The aim was to find the share of Zr replaced by W that brings the formation energy of ZrO2 (P2_1/c) to −3.03 eV/atom, within a tolerance of 0.09 eV/atom, on the basis of PBEsol calculations carried out in the unnamed code. Runs can be carried out only at 0, 25, 50, 75 and 100 %, with no intermediate settings.

The search starts at 75 % with a result of −2.11 eV/atom. The result lies above the target. Because the direction of change is not yet known, a second run at 25 % was performed, which gives −3.01 eV/atom. This agrees with the target of −3.03 eV/atom within the tolerance, and the search therefore ends here.